This page tracks a search for the number of layers that brings the electron affinity of BP (Fmm2) to 4.820 eV within 0.020 eV, with each run done in GPAW at the LDA level. Because runs can only be done at 1, 2, 3 and 5 layers, the question has to be settled at one of these settings.

The search begins at 2 layers, where the value is 4.641 eV. Because the result is too low and the trend is not yet known, a second calculation follows at 3 layers, with 4.761 eV. The direction is right but the step was too small. Going further to 5 layers gives 4.816 eV. That is close enough to the target of 4.820 eV, and no further runs are needed.